**A worked search through sheets that contain sulfur for a given electron affinity**

Among 11 sheets that contain sulfur, the one with an electron affinity of 4.221 eV is to be found, to within 0.070 eV. The candidates are calculated one at a time in VASP with LDA. Before these calculations, the crystal structures had been relaxed with r2SCAN+D3(BJ).

For each candidate, the band gap has been calculated before. The values are as follows.

```
candidate           form  band gap (eV)
Mo2TeS3     single layer          1.424
In4Se3S         2 layers          1.031
ZrHf2TiS8       3 layers          0.534
HfSn3S8         3 layers          0.726
Hf3TiS8         2 layers          0.605
ZrSn2S6         2 layers          0.764
ZrHf3Se3S5      2 layers          0.551
SnSeS       single layer          0.883
Zr2Hf3S10       2 layers          1.006
Zr3Se2S4    single layer          0.835
In2SeS          3 layers          1.478
```

For sheets that contain sulfur, the band gap and the electron affinity have mostly moved in opposite directions in earlier results: a larger band gap went with a smaller electron affinity. The next candidate is chosen on this basis. A value of 5.522 eV is obtained for ZrHf3Se3S5, the first candidate. This result is too high, so a crystal with a larger band gap is chosen next: In4Se3S, whose band gap is 1.031 eV. It gives 4.884 eV. The result lies above the target. For this reason Mo2TeS3 is taken next, as its band gap is larger (1.424 eV). A value of 4.204 eV is obtained. A value of 4.204 eV is found for Mo2TeS3, which is close enough to 4.221 eV. The search ends here, after three runs.